Identifying which of the crystals that contain yttrium meets a set elastic constant C44

Among 13 crystals that contain yttrium, a crystal with an elastic constant C44 of 32.71 GPa, within 3.00 GPa, was sought. Candidates were calculated one after another using PET-OMat-S in UPET. For each candidate, volume per atom was available from earlier calculations and is shown here.

| candidate | volume per atom (Å³) |
|---|---|
| YSc3GaN5 (R3m) | 11.8 |
| Y4GaN5 (R3m) | 17.1 |
| YRh3B (Pm-3m) | 14.8 |
| CaYFe2O5 (P4/mmm) | 12.6 |
| LiY2ZnIn2 (P-6m2) | 23.3 |
| LiYGe (P6_3mc) | 20.1 |
| Y2MnFeO6 (P-6m2) | 12.9 |
| LaYB8C4 (I4/mmm) | 9.3 |
| Y2GaN3 (I4/mmm) | 13.5 |
| Y3Ag4 (R-3) | 23.4 |
| Y3Sc2GaN6 (P3m1) | 12.8 |
| YBi (rock salt) | 31.9 |
| YIn2Ru3 (P6/mmm) | 19.5 |

In earlier results for crystals that contain yttrium, a lower elastic constant C44 was mostly found where the volume per atom was larger. This trend guided the search.

The first calculation, for YBi, gave 16.15 GPa. The value was too low. The search moved to a smaller volume per atom with Y3Ag4 (23.4 Å³), which gave 19.33 GPa. Since the last result fell short of the target, LiYGe was tried next, as its volume per atom of 20.1 Å³ was smaller. It gave 58.47 GPa. A straight line through the last two results put the target at a volume per atom of about 22.3 Å³. Of the remaining candidates, LiY2ZnIn2 came nearest, with 23.3 Å³, and it gave 32.36 GPa. With a result within the tolerance around the target of 32.71 GPa, this crystal was taken as the match after four runs.